Calculations with MACE-MPA-0 in MACE are used to find the biaxial strain in the (100) plane at which the density of TiTaCo5Ru (Pmm2) comes to 10.37 g/cm³, allowing a deviation of 0.01 g/cm³. It should be understood that results can be obtained solely at -1, 0, +1 and +2 %.

The initial run is made at +2 %. It gives 10.31 g/cm³. The value obtained so far is too low. Since stretching a crystal usually lowers its density, the next run is made at 0 %, which gives 10.45 g/cm³.

On a linear estimate from the preceding two runs, the target should be met near +1.1 %. The next run is at +1 %, the nearest setting available, and gives 10.38 g/cm³. The result is thus close enough to the target, and the search is complete after three runs.